**Candidates from crystals of space group R3 that contain oxygen with a prescribed elastic constant C44**

Which of 14 crystals of space group R3 that contain oxygen has an elastic constant C44 of 36 GPa within 3 GPa? To answer this, candidates were calculated one after another using MACE-MPA-0 as implemented in MACE 0.3.16.

Earlier calculations provide the formation energy for every candidate. These values are collected in the following table.

```
candidate       formation energy (eV/atom)
YAl3O6                              -3.216
LaAl3O6                             -3.168
Mg2TiSnO6                           -2.646
Zn2Cd2GeSn3O12                      -1.614
NaTaNbAgO6                          -2.367
MgHf2ZnO6                           -3.047
Li2BiAsO6                           -1.520
Ti3AlO6                             -3.005
LaY2ScO6                            -3.629
LuTaPb2O6                           -2.488
Al2SiSnO6                           -2.420
YScIn2O6                            -2.682
La2LuInO6                           -3.132
LaYAl2O6                            -3.219
```

Earlier results for crystals of space group R3 that contain oxygen show that those with a higher formation energy mostly have a lower elastic constant C44, and this trend was used to guide the choice of candidates.

We began with Zn2Cd2GeSn3O12, obtaining an elastic constant C44 of 8 GPa. The value lies below the target. The next candidate, NaTaNbAgO6, has a lower formation energy of -2.367 eV/atom and yields 17 GPa. The result is under the target, so we moved to Ti3AlO6, a crystal with a lower formation energy (-3.005 eV/atom). Its value is 64 GPa. A linear estimate from the two most recent results places the target near a formation energy of -2.625 eV/atom. The nearest remaining candidate is Mg2TiSnO6, with -2.646 eV/atom, which yields 66 GPa. For Mg2TiSnO6, the value departs from the target instead of approaching it. The formation energy alone therefore does not account for the trend. As the result exceeds the target, we turned to Al2SiSnO6, whose formation energy is higher (-2.420 eV/atom). The calculated value is 37 GPa. Its value matches the target of 36 GPa within the tolerance, so this is the crystal being looked for.